This search uses PET-OMat-S in UPET to find the share of Pb replaced by Sn at which LaPb3 (Cu3Au type) reaches a density of 7.3 g/cm³ within 0.1 g/cm³. Runs were not possible at arbitrary settings. We could use 0, 33.3, 66.7 and 100 % and no others.

We begin at 33.3 % and obtain 9.3 g/cm³. The result lies above the target, but from a single run the right direction is unknown. A run at 0 % gives 10.2 g/cm³. The change went in the wrong direction, so the next run is at 100 %, on the opposite side, giving 7.4 g/cm³. This meets the target within the tolerance, and the search stops here. All together, three runs were made.